## The Young's modulus of crystals that contain lanthanum: a screening study

To identify which of 12 crystals that contain lanthanum has a Young's modulus of 139.5 GPa, within 8.0 GPa, candidates are calculated singly with PET-OMat-S in UPET.

For each candidate, the mean nearest-neighbour distance from previous calculations is given in the table below.

```
candidate            mean nearest-neighbour distance (Å)
La2V2O7 (Fd-3m)                                    2.070
La2AlBO6 (P4/mmm)                                  1.929
LaMnCrGe2 (I-4m2)                                  2.637
La2AlFeO6 (P4/mmm)                                 2.064
La2Ga4NiPd (Amm2)                                  2.662
La2Ni4Si3Ge (Amm2)                                 2.506
La2Sn (P6_3/mmc)                                   3.335
La3MnAl2O9 (P4/mmm)                                2.066
LaAl2Co (Cmmm)                                     2.646
LaMnBiAs (I4/mmm)                                  2.894
La2Zn2CoNi7 (P-6m2)                                2.530
La2Ni5Cu5 (Amm2)                                   2.546
```

Among crystals that contain lanthanum, those with a larger mean nearest-neighbour distance have mostly had a lower Young's modulus in earlier results, and the search uses this as a guide. For La2Sn, the first candidate, the Young's modulus comes out as 53.2 GPa. Since the value falls short of the target, a crystal with a smaller mean nearest-neighbour distance is chosen next. This is La2Ga4NiPd, at 2.662 Å, which gives 85.3 GPa. With the result too low, the search turns to a smaller mean nearest-neighbour distance. La2Ni4Si3Ge, with 2.506 Å, gives 136.1 GPa. This crystal therefore meets the criterion, and the search stops after three runs.